# Which biaxial strain in the (110) plane gives Cu2HgGeS4 (I-42m) the mean nearest-neighbour distance we want?

I want the mean nearest-neighbour distance of Cu2HgGeS4 (I-42m) to come to 2.286 Å, within 0.002 Å, and I search for the biaxial strain in the (110) plane that achieves this with PBEsol calculations in the unnamed code. I can only run the calculations at -3, -2, -1 and 0 %, so the answer must be picked from these settings.

The first calculation is at 0 %. It gives 2.301 Å. The value so far is too high. Since stretching a crystal usually moves its atoms apart, I know which side to search on, and I try −1 % next. It gives 2.292 Å.

A straight line through the last two runs reaches the target at about −1.7 %. The nearest setting available is −2 %, and it gives 2.282 Å. The target of 2.286 Å falls between the results of the neighbouring settings −2 % and −1 %, and neither lies within the tolerance. So I end without a match and note −2 % as the closest, with 2.282 Å. Drawing a straight line between the two results, I estimate about −1.6 %.